At which biaxial strain in its plane does HfSn2S6 (single layer) have a minimum direct gap of 1.712 eV? A deviation of up to 0.020 eV is accepted. The search uses r2SCAN calculations run in VASP 6.6.1. The set of accessible settings is limited to 0, +1.2, +2.4 and +4.8 %.

At 0 %, the first run gives 1.879 eV.

Step one took the extreme setting. The value came out too high. This leaves settings on a single side. +2.4 % is chosen next. The result is 1.702 eV.

This matches the target of 1.712 eV closely enough. The search ends.

Interpolation between the runs places the exact value of 1.712 eV at about +2.26 %.